Calculations with PBE in GPAW are used to find the biaxial strain in the (0001) plane at which the volume per atom of Zn2CdHgS4 (P3m1) comes to 22.300 Å³, within 0.050 Å³. Only the settings -3, -2, -1 and 0 % are available for the runs.

A first run was made at -1 %, giving 22.895 Å³.

The value obtained so far is too high. Since stretching a crystal usually gives it more volume, the next run is made with -3 %, which gives 22.286 Å³.

This meets the target of 22.300 Å³: at -3 %, 22.286 Å³ was obtained, after two runs in all.

By interpolation between the runs, a value of exactly 22.300 Å³ is expected at about -2.95 %.